At which biaxial strain in the (10-10) plane does the volume per atom of InN (wurtzite) reach 15.25 Å³, within 0.04 Å³? We answer this with calculations using PET-OMat-S in UPET. Runs can be done at -4.5, -3, -1.5 and 0 %, and at no other setting.

The first setting tried is 0 %, which gives 16.09 Å³. At this point the result is too high. It is known that stretching a crystal usually gives it more volume. Applying this, the next setting is -3 %, and the run gives 15.54 Å³.

A straight line through the last two runs reaches the target at about -4.6 %. The nearest available setting is -4.5 %, and it gives 15.26 Å³. The value is close enough to the target of 15.25 Å³, so no further run is needed.

All runs from this section are collected in the following table, in the order they were carried out.

```
strain (%)	volume per atom (Å³)
0	16.09
-3	15.54
-4.5	15.26
```